# Adjusting share of Ge replaced by Sn to reach a chosen lattice parameter b in SiGe3 (R3m)

I wanted to find the share of Ge replaced by Sn at which the lattice parameter b of SiGe3 (R3m) reaches 4.295 Å, within 0.020 Å, using SevenNet-l3i5 calculations in SevenNet 0.13.0. My runs are restricted to a fixed set of settings, namely 0, 33.3, 66.7, 83.3 and 100 %.

The first run, at 0 %, gave 4.012 Å. Because the first result was too low at the extreme setting, only one side of the range is left to search. I took 33.3 % next and obtained 4.144 Å.

The linear estimate from the two latest runs is 71 %. Taking the nearest setting, 66.7 %, I obtained 4.297 Å. The result lies within the tolerance of the target, so no further runs are needed.